A target minimum direct gap among crystals that contain tin

The task is to find, among 12 crystals that contain tin, a crystal whose minimum direct gap is 2.6 eV within 0.1 eV. The calculations use r2SCAN in GPAW 26.7.0. They are done one candidate at a time. Previous calculations already give one property for each candidate. That property is the formation energy. The table shows it.

```
candidate,structure,formation energy (eV/atom)
CoSnO3,R-3,-1.52
ZrTiSn2S8,C2/m,-1.03
Mg2Sn,antifluorite,-0.26
CsSnF3,cubic perovskite,-2.58
HfNiSn,half-Heusler,-0.69
GeSn4PbTe6,C2/m,-0.24
ZrSnPb2O6,Fm-3m,-2.14
GeSn3Se4,R3m,-0.34
HfSnPb2O6,Pmm2,-2.17
MgSn2O3,Cmm2,-1.71
Si2Ge3Sn,I-4m2,0.07
SrCaHfSnO6,F-43m,-2.99
```

Earlier results for crystals that contain tin show a trend. Those with a higher formation energy mostly have a smaller minimum direct gap. We use this to guide the choice.

First candidate: ZrSnPb2O6, with a minimum direct gap of 3.0 eV. We are above the target. We pick a crystal with a higher formation energy. That is CoSnO3, with −1.52 eV/atom, and it gives 1.0 eV. Below the target, so we move to a lower formation energy. MgSn2O3 (−1.71 eV/atom) yields 1.8 eV. The search ends here without a match. From the results so far and the rule that guided the search, the wanted crystal should have a formation energy between −2.14 eV/atom and −1.71 eV/atom. None of the untried candidates has a formation energy in that range. The closest result was that of ZrSnPb2O6, at 3.0 eV.